This search finds the biaxial strain in the (001) plane that brings the band gap of CsRbHf2Cu2N4 (I-42m) to 0.272 eV, with a tolerance of 0.008 eV. All runs were done with optB88-vdW in CP2K. For this question, the choice is limited to 0, +0.5, +1 and +1.5 %, since those are the only settings at which runs are possible.

Run 1 is at 0 % and yields 0.374 eV. Starting from an extreme setting, the first result was too high. Settings on that side are exhausted by definition, so we move inward to +1 %. The result there is 0.267 eV. This falls inside the tolerance, so no further runs are needed. In total the search took two runs.